## Finding the pressure at which ZrN (rock salt) has the desired phonon-limited resistivity at 300 K

At what pressure does the phonon-limited resistivity at 300 K of ZrN (rock salt) reach 12.4 μΩ cm, within 0.1 μΩ cm? This is determined by calculations with r2SCAN in the unnamed code. Calculations are possible at 0, 2.5, 5, 7.5 and 10 GPa and at no other settings.

The first run, at 0 GPa, gives 14.6 μΩ cm. The first value, obtained at the extreme setting, exceeds the target. Only one side is left open, and the next run, with 5 GPa, gives 13.4 μΩ cm. A linear estimate through the two latest runs gives about 9.2 GPa. The run at the nearest setting, 10 GPa, yields 12.4 μΩ cm. This value meets the tolerance, and no further runs are needed.